Candidates are calculated one after another until one has a volume per atom of 27.56 Å³, within 0.50 Å³. The pool holds 12 crystals that contain zinc. The method is LDA in SIESTA 5.4.2.

The candidates and their known mean atomic masses are listed below.

| candidate | structure | mean atomic mass (u) |
|---|---|---|
| ZnSiN2 | P3m1 | 30.4 |
| ZnGeAs2 | I-42d | 72.0 |
| MgZn2O3 | P3m1 | 33.8 |
| Mg3ZnO4 | C2/m | 25.3 |
| ZnCu2PbSe2S2 | Fmm2 | 77.7 |
| MgZn3P2S | P4/mmm | 44.9 |
| NaZnHBr2 | Pmmm | 49.8 |
| ZnAu2GeSe2S2 | Fmm2 | 94.3 |
| Mg2Zn4Se5S | P3m1 | 61.4 |
| ZnCu | CsCl type | 64.5 |
| CaZnGeSb2 | P-6m2 | 84.3 |
| ZnSn3 | P6_3/mmc | 105.4 |

For crystals that contain zinc, the mean atomic mass and the volume per atom tend to rise together. A higher mean atomic mass usually means a larger volume per atom. The search uses this pattern.

The calculation for ZnGeAs2 comes first. Its volume per atom is 22.35 Å³. The value is too low. The search moves to a higher mean atomic mass. For CaZnGeSb2, with 84.3 u, the result is 27.43 Å³. This result meets the target of 27.56 Å³. The search ends with this crystal.